We have 14 crystals that contain selenium. We want one with a minimum direct gap of 3.4 eV, give or take 0.1 eV. Each candidate is calculated in turn, using SCAN in GPAW. A note on structures. These were relaxed with PBE before the calculations here.

To guide the choice, we use the mean atomic mass. It is known for all candidates, as listed below.

| candidate | mean atomic mass (u) |
|---|---|
| MgPbSeS (R3m) | 86 |
| Rb2Na2Se3S3 (Cm) | 55 |
| Sc2GeTe3Se (Imm2) | 89 |
| MgZnSe2 (P6_3mc) | 62 |
| In2CdSe4 (spinel) | 94 |
| SnPb2SeS2 (Cm) | 113 |
| BeSe (wurtzite) | 44 |
| MgCd3Te2Se2 (P3m1) | 97 |
| Mg2HgSe3 (P-3m1) | 81 |
| NaLiTaNbSe6 (R3) | 78 |
| Mg2SeS (P-4m2) | 40 |
| LiPSe2 (Cc) | 49 |
| NaLi2TiCuSe4 (P-42m) | 52 |
| ZnCd3Te2Se2 (P3m1) | 102 |

Among crystals that contain selenium, a higher mean atomic mass mostly goes with a smaller minimum direct gap. This guides our choice. First up: Mg2HgSe3. We get a minimum direct gap of 0.9 eV. Since the value is too low, a crystal with a lower mean atomic mass is chosen next. This is Mg2SeS, with 40 u, and it gives 3.4 eV. This crystal is the one we were looking for.